Screening crystals of space group P-43m for a specified longitudinal speed of sound

Aim: to find which of 11 crystals of space group P-43m has a longitudinal speed of sound of 5.3 km/s, within 0.1 km/s. The longitudinal speed of sound is calculated with PET-MAD-S 1.6 in UPET 0.3.1, one candidate at a time. Below is the known mean atomic mass of every candidate.

```
candidate    mean atomic mass (u)
Cd4TeSe3                   101.77
Ga4As3P                     66.83
Al4As3P                     45.46
AlIn3As4                    83.89
NbCu3S4                     51.47
SiSn3C4                     54.03
Al4P3N                      26.86
Hf4PdPt3Ge4                141.34
Si5Sn3                      62.07
Al3GaP4                     34.32
In4PN3                      66.53
```

Within crystals of space group P-43m, the mean atomic mass and the longitudinal speed of sound have so far tended to move in opposite directions, those with a higher mean atomic mass mostly having a lower longitudinal speed of sound. This informs the selection.

The search starts with Al3GaP4, which gives 7.2 km/s. Since the value lies above the target, Ga4As3P is chosen for its higher mean atomic mass of 66.83 u. Its result is 4.9 km/s. Joining the two latest results by a straight line places the target near a mean atomic mass of 61.18 u. Si5Sn3, with 62.07 u, is the nearest remaining candidate and yields 5.3 km/s. That identifies the crystal in question, and the search stops here.